### Matching a target maximum zone-centre phonon frequency without LO shift within a set of crystals that contain scandium

The target is a maximum zone-centre phonon frequency without LO shift of 784.09 cm⁻¹ ± 30.00 cm⁻¹. Among 10 crystals that contain scandium, candidates are calculated one by one using AM05 (VASP 6.6.1).

Prior values of mean atomic mass for every candidate are given in the table below.

```
candidate              mean atomic mass (u)
MgSc2C2 (P-6m2)                        27.6
ScPb2SbO6 (Fm-3m)                      67.7
ScAlN2 (P3m1)                          25.0
ScPtSb (half-Heusler)                 120.6
ScAg (CsCl type)                       76.4
ScTa (P4/mmm)                         113.0
ScH2F (P4/mmm)                         16.5
Y2Sc2O (P4/mmm)                        56.7
Sc3AlN4 (Pmmm)                         27.2
ScPb2BiO6 (Fm-3m)                      76.4
```

Earlier results for crystals that contain scandium show that a higher mean atomic mass mostly accompanies a lower maximum zone-centre phonon frequency without LO shift. This trend guides the choice of candidates.

The search starts with ScPtSb: 228.81 cm⁻¹. The value falls short of the target. ScPb2SbO6, whose mean atomic mass is lower at 67.7 u, is calculated next. It gives 803.20 cm⁻¹. This crystal is therefore identified as the one sought, and no further candidates are examined.